**Screening crystals of space group Amm2 for a target Young's modulus**

I looked for a Young's modulus of 192.96 GPa, within 8.00 GPa, among 12 crystals of space group Amm2. Each candidate was calculated in turn, using PET-OMat-S in UPET.

Earlier calculations give the mean nearest-neighbour distance for each candidate:

| candidate | mean nearest-neighbour distance (Å) |
|---|---|
| Cu3Ag3Sn2 | 2.752 |
| ZrHf3CN | 2.260 |
| Y4Mg2Ni2CuAg | 2.791 |
| Ta5Nb3N8 | 2.214 |
| GdScSi2 | 2.674 |
| Mn3CoNi2P3 | 2.255 |
| Ba2HfTiO6 | 2.145 |
| Hf3WSi8 | 2.552 |
| TiAl2CoNi2 | 2.444 |
| ZnCdCu4Pb2Te8 | 2.661 |
| Al3NiCuRh | 2.530 |
| Al11Cd | 2.820 |

The choice follows a trend seen for crystals of space group Amm2: where the mean nearest-neighbour distance is larger, the Young's modulus is mostly lower. The first candidate was Hf3WSi8. Its Young's modulus came out at 175.70 GPa. That is too low, so I picked a crystal with a smaller mean nearest-neighbour distance: Al3NiCuRh, at 2.530 Å. It gave 167.11 GPa. The rule of thumb failed for Al3NiCuRh. Its result moved away from the target, so mean nearest-neighbour distance doesn't decide everything. The search went on. To bring the result up toward the target, we choose a smaller mean nearest-neighbour distance: ZrHf3CN with 2.260 Å, giving 247.94 GPa. From the last two results, a linear estimate suggests a mean nearest-neighbour distance of about 2.444 Å. So I ran TiAl2CoNi2, whose mean nearest-neighbour distance of 2.444 Å is closest. That gave 190.25 GPa. This one fits, so I stopped here.